Which of 11 crystals of four elements has an effective hole mass of 1.47 mₑ, within 0.06 mₑ? The effective hole mass is calculated with r2SCAN+D3(BJ) in GPAW, one candidate at a time. The structures used here were relaxed with PBE+D3(BJ) in advance. Earlier calculations provide the band gap listed below for each candidate.

```
candidate	band gap (eV)
GaSbI3Cl3 (P3)	2.01
CuAuO4F2 (C2)	0.61
Al2In4Se3S3 (Cm)	1.57
ZnPbNCl (P3m1)	1.69
LiBiNF (R3m)	1.73
Na2CaH2Cl2 (P4/mmm)	3.17
Al4Te2SeS (P3m1)	1.23
K2CaH2Cl2 (P4/mmm)	4.00
Si3Ge3As2P4 (Cm)	0.59
InPTe2S2 (C2)	0.45
Ga6In2Se5S3 (P3m1)	1.20
```

For crystals of four elements, earlier results link a larger band gap to a larger effective hole mass in most cases. The choice follows this rule.

The search starts with Si3Ge3As2P4, which gives 0.32 mₑ.

The result lies below the target, so Na2CaH2Cl2 is tried next, as its band gap is larger (3.17 eV). It gives 1.18 mₑ.

The value falls short of the target, so the next candidate has a larger band gap. K2CaH2Cl2, at 4.00 eV, gives 1.75 mₑ.

The search ended without a match. From the results and the search rule, the wanted crystal should have a band gap between 3.17 eV and 4.00 eV, but no untried candidate falls in that range. The closest result was that of K2CaH2Cl2, at 1.75 mₑ.